## Selection of crystals of two elements by minimum direct gap

Question: which of 14 crystals of two elements has a minimum direct gap of 5.866 eV, within 0.300 eV? Method: HSE06 in VASP 6.6.1, one candidate per run. All calculations start from structures that had been relaxed with PBEsol. The mean atomic mass of each candidate is already known and listed below.

| candidate | mean atomic mass (u) |
|---|---|
| Sc2O3 (P-3m1) | 28 |
| CdAs (Pbca) | 94 |
| SiGe (P6_3mc) | 50 |
| CdTe (P3_121) | 120 |
| B2Te5 (I4/m) | 94 |
| GeC (wurtzite) | 42 |
| MgCl2 (Pnnm) | 32 |
| TiO2 (P3_121) | 27 |
| CsF (rock salt) | 76 |
| Si5Ge (P-3m1) | 36 |
| Ga2S3 (Cc) | 47 |
| PbS (NiAs type) | 120 |
| BeO (P4_2/mnm) | 13 |
| TiO2 (P4_2/mnm) | 27 |

Among crystals of two elements, those with a higher mean atomic mass mostly have a smaller minimum direct gap. The search uses this as a guide.

SiGe is calculated first. It gives 1.010 eV.

The result is below the target. The next candidate should have a lower mean atomic mass. BeO, at 13 u, gives 9.142 eV.

By a straight line through the last two results, the target lies at a mean atomic mass of about 28 u. Among those not yet calculated, Sc2O3 is closest, with 28 u. Its result is 5.684 eV.

The search ends with this crystal, after three runs. Its result is within the tolerance.